Finding the biaxial strain in the (100) plane at which SiGeSnN4 (Pm) has the required mean nearest-neighbour distance

For SiGeSnN4 (Pm), the biaxial strain in the (100) plane that gives a mean nearest-neighbour distance of 1.8076 Å, within 0.0006 Å, is sought here with PET-OMAD-S+D3(BJ) in UPET. The accessible settings are limited to -3.6, -2.4, -1.2 and 0 %, and no intermediate values can be run.

The search starts at -1.2 %, which gives 1.8034 Å. It is known that stretching a crystal usually moves its atoms apart. With the current value too low, the search moves to 0 %, and the run returns 1.8077 Å. The search is complete, since this value is within the tolerance. Between the runs, interpolation puts the point of exactly 1.8076 Å at about -0.03 %.